# Screening crystals that contain indium for a set value of maximum zone-centre phonon frequency without LO shift

The search concerns 8 crystals that contain indium. The aim is to find one with a maximum zone-centre phonon frequency without LO shift of 579.59 cm⁻¹ ± 10.00 cm⁻¹, calculating the candidates one at a time with PBEsol in VASP. Earlier calculations provide the following bulk modulus for the candidates.

\begin{tabular}{lr}
\hline
candidate & bulk modulus (GPa) \\
\hline
InCuSeS (Pmm2) & 69.5 \\
AlGaIn3P5 (R3m) & 72.7 \\
GaIn4As5 (R3m) & 57.3 \\
InN (zinc blende) & 134.7 \\
LaScInN3 (I4mm) & 137.9 \\
YScInN3 (I4mm) & 178.0 \\
AlIn6Sb4P3 (R3m) & 51.4 \\
AlIn2As3 (Imm2) & 60.9 \\
\hline
\end{tabular}

For crystals that contain indium, earlier results indicate that the maximum zone-centre phonon frequency without LO shift is mostly higher where the bulk modulus is higher. This serves as a guide.

The first candidate is GaIn4As5. Its maximum zone-centre phonon frequency without LO shift comes out as 249.02 cm⁻¹.

This is too low, so a crystal with a higher bulk modulus is next: YScInN3, with 178.0 GPa. It gives 575.53 cm⁻¹.

This is the crystal sought. The search ends after two runs.